Finding the pressure at which NiSi (Pmmn) reaches a target density

Calculations with PBEsol in SIESTA are used to determine the pressure at which the density of NiSi (Pmmn) equals 6.76 g/cm³, within a tolerance of 0.02 g/cm³. Each run must use one of the following settings: 0, 4, 8 and 12 GPa.

At 0 GPa, the calculation yields 6.40 g/cm³. It is known that pressure raises the density. With the present value too low, the search therefore continues with 8 GPa, and the result is 6.65 g/cm³. A straight line through the last two runs reaches the target at about 11.5 GPa. The nearest available setting is 12 GPa, which gives 6.76 g/cm³. This result lies within the tolerance of the target, and the search ends here.